For MgZnO2 (R-3m), we look for the biaxial strain in the (0001) plane that gives a mean nearest-neighbour distance of 2.117 Å within 0.001 Å. The mean nearest-neighbour distance is calculated with PBE, using VASP. The available settings are -2.4, -1.6, -0.8 and 0 %. Values between them cannot be run.

The first setting tried is 0 %, which gives 2.135 Å. The next run uses −0.8 % and gives 2.126 Å. This choice follows from two facts: the value so far is too high, and stretching a crystal usually moves its atoms apart. A straight line through the last two runs reaches the target at about −1.60 %. The nearest available setting is −1.6 %, and it gives 2.117 Å. This lies within the tolerance around the target, and the search is complete after three runs.